**Which of the crystals of four elements has the wanted band gap**

Which of 13 crystals of four elements has a band gap of 0.93 eV, within 0.20 eV? We calculate the band gap one candidate at a time with HSE06@PBE in GPAW. A relaxation with PBEsol provides the crystal structures used here.

The candidates and their known mean atomic masses:

```
candidate    structure  mean atomic mass (u)
Al3In2AsP4        Imm2                    51
Ba3CaTa2O9       P-3m1                    64
Cs2SnBr5Cl        I4mm                    91
NbSn2BiO6         Pmm2                    64
Mg2TaAlO6        Fm-3m                    35
MgAg2SiS4          I-4                    50
Li3Al2GaO6        C2/m                    20
Na10In2Se7S         Pm                    52
Al2InP2N         I-4m2                    41
LiGePO4            I-4                    25
ZnAl2SiN4           Pm                    25
Ca2Zn2S3O         Pmm2                    40
Cd2HgSe2S         Imm2                   103
```

We let earlier results guide the choice: for crystals of four elements, the band gap is mostly smaller where the mean atomic mass is higher.

A first calculation for MgAg2SiS4 yields 2.96 eV.

We need a higher mean atomic mass and take Cs2SnBr5Cl, with 91 u. It returns 2.45 eV.

Too high, so we turn to a higher mean atomic mass and pick Cd2HgSe2S (103 u). The result is 1.00 eV.

The result satisfies the target 0.93 eV, so the search ends here. It takes three runs.